This section describes a search for the thickness of a film with (10-10) faces that brings the band gap of AlSb (wurtzite) to 1.946 eV, within 0.040 eV. All runs use PBE in SIESTA. The set of admissible settings is restricted to 3.8, 7.6, 11.4 and 15.2 Å.

The search begins at 11.4 Å, where the result is 1.090 eV.

The value falls short of the target, but one run alone does not indicate the direction of change. A second calculation at 3.8 Å gives 1.931 eV. This value agrees with the target of 1.946 eV within the tolerance, so no further run is required.